**Searching crystals of space group Pbam that contain oxygen for a given density**

Among 11 crystals of space group Pbam that contain oxygen, which one has a density of 7.326 g/cm³ to within 0.100 g/cm³? I find out by calculating candidates one by one with PBE, in the unnamed plane-wave code.

Each candidate's mean atomic mass is given below. These values are known before the search starts.

<table>
<tr><th>candidate</th><th>mean atomic mass (u)</th></tr>
<tr><td>Ca2PbO4</td><td>50.19</td></tr>
<tr><td>Mg2SnO4</td><td>33.05</td></tr>
<tr><td>TiCd2O4</td><td>48.10</td></tr>
<tr><td>Zn2SnO4</td><td>44.78</td></tr>
<tr><td>Nb2O5</td><td>37.97</td></tr>
<tr><td>Cd2SnO4</td><td>58.22</td></tr>
<tr><td>Ta2O5</td><td>63.13</td></tr>
<tr><td>Ca2SnO4</td><td>37.55</td></tr>
<tr><td>Al4Bi2O9</td><td>44.66</td></tr>
<tr><td>Cd2SiO4</td><td>45.27</td></tr>
<tr><td>HfCd2O4</td><td>66.76</td></tr>
</table>

Among crystals of space group Pbam that contain oxygen, a higher mean atomic mass has mostly gone with a higher density in earlier results. I let this guide which candidate to try. The first candidate is HfCd2O4, and its density comes out as 8.218 g/cm³. Too high. I therefore pick Cd2SnO4, whose mean atomic mass is lower at 58.22 u, and obtain 7.317 g/cm³. The search is complete after two runs, since this is the crystal sought.